This search looks for the pressure that brings the mean nearest-neighbour distance of Sr2ZrTiO6 (P4/mmm) to 2.1104 Å, within 0.0030 Å, using PET-OMat-S in UPET. The settings open to us are limited to 0, 5, 10 and 15 GPa.

Starting at 0 GPa: 2.1668 Å. Current result too high, and pressure usually brings the atoms closer together, so the search moves to 5 GPa. Result: 2.1452 Å.

Following a straight line through the last two runs, about 13.1 GPa should hit the target. At 15 GPa, the nearest setting available, the result is 2.1096 Å. The search ends with this run, as the result lies within the tolerance.